A minimum direct gap of 5.755 eV, within 0.100 eV, is to be found among 12 crystals that contain magnesium. Calculations with r2SCAN+D4 in the unnamed plane-wave code are carried out for one candidate at a time. From earlier calculations, the mean nearest-neighbour distance is known for each of the candidates. The table below gives these values.

```
candidate         structure  mean nearest-neighbour distance (Å)
MgBe2N2               P-3m1                               1.8452
Mg3ZnO4               Pm-3m                               2.1058
LiMg2InS4             I-42m                               2.4387
CaMg2As2              P-3m1                               2.7201
RbMgF3     cubic perovskite                               2.1939
MgSe                 P6_3mc                               2.5661
MgBe2As2              P-3m1                               2.3803
MgCdS2                 P3m1                               2.4682
MgZnO2               P4/mmm                               2.1115
MgCdHg3S5              Imm2                               2.5160
MgO                wurtzite                               1.9664
MgAl2O4                Imma                               1.8372
```

The selection makes use of the observation, from earlier results for crystals that contain magnesium, that a larger mean nearest-neighbour distance is mostly accompanied by a smaller minimum direct gap.

The search begins with MgBe2As2, and its minimum direct gap is found to be 2.921 eV. The value is too low. The next candidate is therefore MgO, whose mean nearest-neighbour distance is smaller, at 1.9664 Å, and for which 4.249 eV is obtained. To raise the result, a crystal with a smaller mean nearest-neighbour distance is required, and MgAl2O4, with 1.8372 Å, is selected. It gives 5.723 eV. With this, the crystal that was sought has been found.